## Selecting one of the crystals of space group P2_1/m by effective electron mass

The aim was to find, among 11 crystals of space group P2_1/m, one whose effective electron mass is 0.858 mₑ to within 0.030 mₑ. I used PBE in CP2K and calculated one candidate at a time. The following table shows, for every candidate, the band gap known from earlier calculations.

| candidate | band gap (eV) |
|---|---|
| GeSnO4 | 0.7 |
| Ga6Se7 | 0.6 |
| HfTiS4 | 0.7 |
| HfSiGeN4 | 2.2 |
| BSbO3 | 3.5 |
| GeSn2N4 | 0.3 |
| KH2N | 2.1 |
| Hf2GeN4 | 1.5 |
| Li2TaNbGe2O10 | 3.5 |
| SiGeSnN4 | 1.6 |
| HfGeO4 | 3.3 |

For crystals of space group P2_1/m, earlier results indicate that a larger band gap mostly goes with a larger effective electron mass, and I chose the candidates with this in mind.

For the first candidate, Hf2GeN4, the effective electron mass is 0.407 mₑ.

The result lies below the target, so the next candidate was HfSiGeN4, with a larger band gap of 2.2 eV. Its result is 0.460 mₑ.

Since the result is too low, the next candidate has a larger band gap. I chose HfGeO4 (3.3 eV), which gives 0.481 mₑ.

That is too low, so I turned next to a crystal with a larger band gap: BSbO3, whose band gap is 3.5 eV. It gives 0.848 mₑ.

This crystal meets the target of 0.858 mₑ, and I ended the search here.